We want to find, among 11 crystals with the rock-salt structure, one with a density of 3.3 g/cm³ give or take 0.2 g/cm³. Each candidate is calculated in turn using SevenNet with SevenNet-0.

To guide the choice, here is the known mean atomic mass of each candidate.

| candidate | mean atomic mass (u) |
|---|---|
| LaTe | 133 |
| GeSe | 76 |
| MgSe | 52 |
| HfGe | 126 |
| CuCl | 49 |
| GeTe | 100 |
| GaAs | 72 |
| CaO | 28 |
| NbN | 53 |
| GeS | 52 |
| YSe | 84 |

Previous results for crystals with the rock-salt structure show density mostly increasing with mean atomic mass, so the candidates are chosen with that in mind. To begin, we calculate GeSe and obtain 5.4 g/cm³. We need to come down, so we try CuCl, whose mean atomic mass of 49 u is lower. The calculation gives 4.9 g/cm³. The result is above the target. Next is CaO, whose mean atomic mass is lower at 28 u, and it comes out at 3.3 g/cm³. This is the crystal we were looking for, and the search ends here.